Out of 10 crystals of three elements, I wanted one whose band gap came to 1.481 eV within 0.090 eV. I ran LAK calculations in VASP, one candidate after another. All structures had been relaxed with PBEsol first, and the calculations here were done on those.

Each candidate's mean atomic mass was known in advance and is given here.

| candidate | structure | mean atomic mass (u) |
|---|---|---|
| TiNi2O4 | spinel | 32.7 |
| W2MoN3 | P-6m2 | 84.3 |
| TaAsS4 | Cmmm | 64.0 |
| Hf3TiO8 | C222 | 59.3 |
| GaCuO2 | P6_3/mmc | 41.3 |
| Eu2TeS | P4/mmm | 115.9 |
| Nb3WC4 | Pm-3m | 63.8 |
| Mn2SeS | P-6m2 | 55.2 |
| Zn4CdSe5 | R3m | 76.9 |
| Pt2SiGe | Pmc2_1 | 122.7 |

I relied on a trend seen in earlier results for crystals of three elements: a higher mean atomic mass mostly came with a smaller band gap.

I started with W2MoN3, which gave 0.000 eV. That was too low, so I took a crystal with a lower mean atomic mass next: Mn2SeS, with a mean atomic mass of 55.2 u. It gave 0.432 eV. The result fell short, so the next pick was TiNi2O4, which has a lower mean atomic mass (32.7 u). That gave 2.168 eV. Joining the last two results with a straight line gave about 41.6 u for the mean atomic mass needed. I picked GaCuO2 (41.3 u), the nearest one left, and got 1.466 eV. Since that was close enough to 1.481 eV, this crystal was the one sought.